Among 15 crystals that contain nitrogen, the one with a bulk modulus of 143 GPa, within 8 GPa, was sought by calculating one candidate after another with PET-OMat-S in UPET 0.3.1. The following table gathers the formation energy of the candidates, taken from earlier calculations.

```json
[
  {"candidate": "Ga5As2P2N", "structure": "Pm", "formation energy (eV/atom)": -0.25},
  {"candidate": "TaMo3CN", "structure": "Cm", "formation energy (eV/atom)": -0.29},
  {"candidate": "Ta3Nb3C4N2", "structure": "C2", "formation energy (eV/atom)": -0.51},
  {"candidate": "Ti3CrMoN5", "structure": "I4mm", "formation energy (eV/atom)": -1.20},
  {"candidate": "KNbCuN2", "structure": "P-4m2", "formation energy (eV/atom)": -0.25},
  {"candidate": "Hf5TiN6", "structure": "P2/m", "formation energy (eV/atom)": -1.80},
  {"candidate": "ZnGeN2", "structure": "R3m", "formation energy (eV/atom)": -0.07},
  {"candidate": "Y3Sc4N7", "structure": "Cm", "formation energy (eV/atom)": -1.83},
  {"candidate": "Mg2SiSnN4", "structure": "Pc", "formation energy (eV/atom)": -0.77},
  {"candidate": "Al2GaN3", "structure": "I4/mmm", "formation energy (eV/atom)": -0.84},
  {"candidate": "Hf2TiNb2C2N3", "structure": "Imm2", "formation energy (eV/atom)": -1.21},
  {"candidate": "HfSi4GeN8", "structure": "P1", "formation energy (eV/atom)": -0.88},
  {"candidate": "ZrNbCN", "structure": "P3m1", "formation energy (eV/atom)": -1.05},
  {"candidate": "ZrWSiN", "structure": "R3m", "formation energy (eV/atom)": -0.44},
  {"candidate": "TaV5N6", "structure": "P-6m2", "formation energy (eV/atom)": -1.19}
]
```

The choice of candidates was guided by a trend seen earlier for crystals that contain nitrogen: where the formation energy is higher, the bulk modulus is mostly lower. Ti3CrMoN5 is taken first, and its bulk modulus comes to 267 GPa. The value is too high, which points to a crystal with a higher formation energy, and TaMo3CN, whose formation energy is −0.29 eV/atom, yields 254 GPa. Since the result lies above the target, the next candidate has a higher formation energy. It is ZnGeN2, at −0.07 eV/atom, and it gives 142 GPa. That matches 143 GPa within the tolerance, so this crystal is the one being looked for.